The question addressed here is at which share of B replaced by C the formation energy of LuYIr6B4 (P6/mmm) comes to −0.068 eV/atom, allowing a deviation of 0.040 eV/atom. Calculations with RPBE, run in VASP, are used to answer it. Runs can be carried out at 0, 25, 50, 75 and 100 % and at no other settings.

The first run, at 25 %, gives −0.487 eV/atom. Being too low, this first value calls for a second run to find the direction. At 0 % the result is −0.675 eV/atom.

According to a linear estimate based on the last two runs, the target is reached at about 81 %. The nearest available setting is 75 %, where the result is −0.096 eV/atom. The result falls within the tolerance around the target −0.068 eV/atom, which ended the search after three runs.